The search covers 11 crystals of space group P4/mmm that contain platinum, of which one with a density of 15.95 g/cm³, to within 0.20 g/cm³, is required. Each candidate is calculated individually with PBEsol in the unnamed code. The mean atomic mass of each candidate, already known, is listed in the following table.

```
candidate	mean atomic mass (u)
CrPdPt2	137
NiPt2Sn	142
Cu2AgPt	108
Pt5Si3Ge2	120
CoNi2PtRu4	97
Al6Co3PtRu2	61
CoNiPt2	127
CuPtTe2	128
TaAlPt2	150
Cu2PtRh	106
Cr5Ni4Pt	69
```

For crystals of space group P4/mmm that contain platinum, earlier results suggest that a higher mean atomic mass usually accompanies a higher density, and the candidates are chosen with this in mind.

The first calculation, for CuPtTe2, gives a density of 10.46 g/cm³. To raise the result, the search moves to a higher mean atomic mass, selecting TaAlPt2 (150 u). The value obtained is 16.49 g/cm³. A straight line through the last two results places the target at a mean atomic mass of about 148 u. Of the remaining candidates, NiPt2Sn comes closest, with 142 u, and gives 15.75 g/cm³. Accordingly, this is the crystal that was looked for, and no further candidates need be examined.